**Screening of films that contain beryllium for a chosen value of the electron affinity**

Which of 11 films that contain beryllium reaches an electron affinity of 4.36 eV within 0.08 eV? I address this with r2SCAN calculations in the unnamed code, one candidate after another.

The table gives the band gap of every candidate, as obtained in earlier calculations.

| candidate | crystal structure | film | band gap (eV) |
|---|---|---|---|
| BeAg2SnSe4(100) | I-4 | 5.9 Å | 0.20 |
| BeSe(110) | zinc blende | 9.2 Å | 2.73 |
| Zn2BeSe2S(11-20) | P3m1 | 5.7 Å | 2.56 |
| BeCdHgSe3(11-20) | P3m1 | 8.1 Å | 1.69 |
| Be3CdSeS3(11-20) | R3m | 7.2 Å | 2.70 |
| ZnBe3Te2S2(11-20) | R3m | 3.8 Å | 3.60 |
| BeSnAs2(110) | I-42d | 4.0 Å | 1.04 |
| BeO(101) | P4_2/mnm | 11.6 Å | 6.27 |
| MgBe2As2(11-20) | P-3m1 | 15.1 Å | 1.06 |
| Be5Sn5Sb4P6(110) | – | 10 Å, Sb at the surface | 0.60 |
| BeSnP2(110) | – | 10 Å, P at the surface | 0.71 |

I guide the selection by a trend seen in earlier results for films that contain beryllium: a larger band gap mostly comes with a smaller electron affinity. For the first candidate, BeCdHgSe3(11-20), the calculation gives 4.24 eV. Since the value is too low, the next candidate should have a smaller band gap. I take MgBe2As2(11-20) (1.06 eV), which yields 3.56 eV. MgBe2As2(11-20) does not follow the rule of thumb, indicating that factors other than the band gap also count. Since the value is too low, the next candidate should have a smaller band gap. I take BeAg2SnSe4(100) (0.20 eV), which yields 5.30 eV. A straight line through the last two results puts the target at a band gap of about 0.66 eV. Of the remaining candidates, BeSnP2(110) (0.71 eV) comes closest and gives 4.70 eV. The last two results, joined by a straight line, place the target at a band gap of roughly 1.00 eV. I take BeSnAs2(110), whose band gap of 1.04 eV is closest, and obtain 4.33 eV. The value agrees with 4.36 eV within the tolerance, so this crystal is the answer to the search.